Which of these 11 crystals of space group Pmm2 that contain molybdenum has a volume per atom of 16.153 Å³, to within 0.200 Å³? We find out by calculating candidates one after another with EAM in LAMMPS 22 Jul 2025.

The table gives the mean atomic mass of each candidate, which is known in advance.

\begin{tabular}{lr}
\hline
candidate & mean atomic mass (u) \\
\hline
FeCo3Pt3Mo & 114 \\
ZrPd6Mo & 103 \\
ZrCo6Mo & 68 \\
CuPtMo2 & 113 \\
WMo & 140 \\
PdPt3Mo2 & 147 \\
ZrCu6Mo & 71 \\
TiMo & 72 \\
TaPt2Mo & 167 \\
AgPtMo2 & 124 \\
ZrNi6Mo & 67 \\
\hline
\end{tabular}

Earlier results for crystals of space group Pmm2 that contain molybdenum show that a higher mean atomic mass mostly goes with a larger volume per atom. We use that to guide the choice.

1. The first candidate is WMo, and its volume per atom comes out at 15.860 Å³.
2. Since the value is too low, we try PdPt3Mo2, which has a higher mean atomic mass of 147 u. Result: 15.437 Å³.
3. PdPt3Mo2 moved us further from the target, contrary to the rule of thumb. So mean atomic mass alone does not decide it, and we continue. We fell short, so the next pick has a higher mean atomic mass. That is TaPt2Mo, with 167 u, giving 16.268 Å³.

So this is the one, and the search ends here.